Tuning the minimum direct gap of SnS2 (I-42d) by biaxial strain in the (100) plane

The task is to locate the biaxial strain in the (100) plane for which the minimum direct gap of SnS2 (I-42d) equals 1.416 eV, with a tolerance of 0.008 eV. All runs use LDA in GPAW 26.7.0. Because the runs were restricted to -4.5, -3, -1.5 and 0 %, intermediate settings are not considered here.

A first calculation is made at 0 % and gives 1.431 eV. Because the opening run at the extreme end of the range already produced a value above the target, the search could move in one direction only. At −3 % the result was 1.363 eV. Since the results at −3 % and 0 % bracket the target, −1.5 %, which lies between them, is tried next and yields 1.412 eV. The result is close enough to the target value of 1.416 eV, so the search ends after three runs. An interpolation between the calculated points places exactly 1.416 eV at about −1.18 %.